### The strain normal to the plane of TiNbCo6 (P4/mmm) as a function of biaxial strain in the (001) plane: search for the target value

The biaxial strain in the (001) plane at which the strain normal to the plane of TiNbCo6 (P4/mmm) reaches -0.73 % within 0.20 % is sought. It is determined by r2SCAN calculations with VASP 6.6.1. Runs are restricted to -1.5, -0.75, +0.75 and +1.5 %, and no other settings can be used.

The calculation at +1.5 % yields -1.50 %. It is known that a crystal that is stretched in a plane usually gets thinner across it. With the current value too low, -0.75 % was therefore chosen next, and 0.75 % was obtained. A linear estimate from the last two runs puts the target near +0.73 %. At +0.75 %, the closest setting available, -0.76 % is obtained. With this, -0.73 % is matched within the tolerance after three runs, and the search is closed.